At which biaxial strain in the (0001) plane does the minimum direct gap of CaMgTe2 (P3m1) come to 1.926 eV, within 0.020 eV? The question was answered with PBEsol calculations carried out in GPAW 26.7.0. Runs are available at 0, +1.2, +2.4 and +3.6 % and at no other settings, which means the setting in question can only be one of these.

The first run, at 0 %, gives 2.215 eV. With the first run placed at an extreme setting and its result too high, the remaining choices all lay on one side of it. The search therefore continued with +1.2 %, and the result there was 2.081 eV.

Drawing a straight line through the two most recent points puts the target at roughly +2.6 %, and the run at +2.4 %, the nearest available setting, yields 1.914 eV. That is close enough to 1.926 eV to fall within the tolerance, and no further runs were needed.